The strain along [1-100] under uniaxial stress at which MoS2 (P6_3/mmc) reaches a target uniaxial stress

At which strain along [1-100] under uniaxial stress does the uniaxial stress of MoS2 (P6_3/mmc) come to 3.934 GPa, within 0.400 GPa? I answered this with calculations using PBE+D3(BJ) in VASP. Only -2, -1, +1 and +2 % can be used as settings.

Starting at +1 %, I obtain 2.122 GPa.

At this point the result was too low. It is known that more stretching needs more tensile stress, so the next run used +2 % and gave 4.129 GPa. This is within the tolerance of the target, so I stopped the search here.